Which thickness of a film with (10-10) faces gives Ru (hcp) the mean nearest-neighbour distance we want?

The task is to find the thickness of a film with (10-10) faces at which Ru (hcp) has a mean nearest-neighbour distance of 2.558 Å, within 0.002 Å. I use LDA in VASP 6.6.1 for the calculations. Runs are available at 4.6, 7, 9.3 and 11.6 Å and at no other setting.

Starting at 7 Å, I obtain 2.581 Å.

I am above the target and do not yet know in which direction to go. At 9.3 Å I get 2.583 Å.

Since the last step went the wrong way, I go to the other side, to 4.6 Å, and obtain 2.558 Å.

That is within the tolerance, which ends the search.